# Biaxial strain in its plane needed for the target ionisation energy of Sb2Te2Se (single layer)

Using HSE06@PBE in GPAW, we search for the biaxial strain in its plane at which the ionisation energy of Sb2Te2Se (single layer) equals 5.319 eV within 0.006 eV. Structures come from an earlier relaxation with PBE. The available settings are limited to -0.5, 0, +0.5 and +1 %.

At 0 %, the first run gives 5.173 eV. This is too low, and one run does not show which way to go, so a second run follows at +1 %. It gives 5.332 eV.

The target is bracketed by 0 % and +1 %. At +0.5 %, between them, the result is 5.300 eV. Neither +0.5 % nor +1 %, adjacent among the available settings, comes within tolerance of the target, although 5.319 eV lies between their results. The nearer one is +1 % (5.332 eV). Interpolating linearly, the target would be reached at about +0.80 %.